We want to find the biaxial strain in the (0001) plane at which MgZnO2 (P3m1) has a volume per atom of 12.253 Å³, to within 0.010 Å³. The calculations use PW91 in SIESTA. Keep in mind that the runs are limited to -1, -0.5, 0, +0.5 and +1 %.

Our first calculation is at +1 %, and it gives 12.405 Å³. The current value is too high. From physics, stretching a crystal usually gives it more volume, so the search moves on to 0 %. The result is 12.306 Å³. A linear estimate from the last two points puts the target near -0.54 %, so we run at -0.5 %, the closest setting, and get 12.249 Å³. This is within the tolerance, and no further runs are needed.